Task: find the biaxial strain in the (001) plane that brings the density of BaTiO3 (C222_1) to 5.86 g/cm³. The result may deviate by 0.01 g/cm³. We compute with PET-OMAD-S+D3(BJ) in UPET. The available settings are 0, +0.8, +1.6 and +2.4 %. No others can be used.

A run at +1.6 % comes first. It returns 5.94 g/cm³. The value so far is too high. We know that stretching a crystal usually lowers its density. The next setting is therefore +2.4 %. It gives 5.87 g/cm³. 5.87 g/cm³ is close enough to 5.86 g/cm³. The search ends at +2.4 %, after two runs.